## Screening crystals of two elements by minimum direct gap

I have 8 crystals of two elements to choose from and want one with a minimum direct gap of 4.341 eV, within 0.100 eV. The minimum direct gap is calculated with PBEsol+D3(BJ) in VASP, candidate by candidate. Before these calculations, I relaxed the crystal structures with r2SCAN.

The table below gives the mean atomic mass of each candidate, which is known in advance.

```
candidate            mean atomic mass (u)
BaSi2 (Pnma)                         64.5
ZnSe (wurtzite)                      72.2
Cu2S (P4_32_12)                      53.1
CuP2 (P2_1/c)                        41.8
Mg2C (antifluorite)                  20.2
SiC (P6_3mc)                         20.0
MgH2 (rutile)                         8.8
Al2O3 (R-3c)                         20.4
```

I choose the next candidate using a trend from earlier results: in crystals of two elements, a higher mean atomic mass mostly comes with a smaller minimum direct gap.

My first calculation is for Mg2C, and it gives 1.498 eV. The value falls short of the target, so I move to MgH2, whose mean atomic mass of 8.8 u is lower. The calculation gives 4.404 eV. This crystal meets the requirement, so no further candidates need to be checked.